### Finding the pressure at which ZrPtSe4 (P2/m) reaches a target mean nearest-neighbour distance

Using PBE+D3(BJ) in VASP, we search for the pressure at which the mean nearest-neighbour distance of ZrPtSe4 (P2/m) equals 2.572 Å to within 0.001 Å. The only settings at which we can run the calculation are 0, 1.5, 3 and 6 GPa.

At 0 GPa, the first calculation gives a value of 2.584 Å. We know that pressure usually brings the atoms closer together. With the current value too high, this points us toward 3 GPa, and the run there gives 2.575 Å.

That step moved the right way yet fell short, so the next run is at 6 GPa, further along, and it yields 2.572 Å. The result therefore lies close enough to the target of 2.572 Å, and we stop after three runs.